Ga5AsP4 (Cm): share of P replaced by N required for a given density

The share of P replaced by N is sought at which Ga5AsP4 (Cm) has a density of 4.3 g/cm³ (tolerance 0.1 g/cm³). Runs are done with PET-MAD-S 1.6 in UPET. The search is confined to 0, 25, 50, 75 and 100 %, since runs are possible at these settings only.

At 100 %, the first calculation yields 6.1 g/cm³.

With 75 %, the next run gives 5.6 g/cm³. This follows from the first run, which used the outermost setting and returned a value that was too high, so only one side of the range was left to search.

A straight line through the two latest points meets the target near 10 %, so 0 % is chosen. Result: 4.4 g/cm³.

This agrees with the target within tolerance, which ends the search.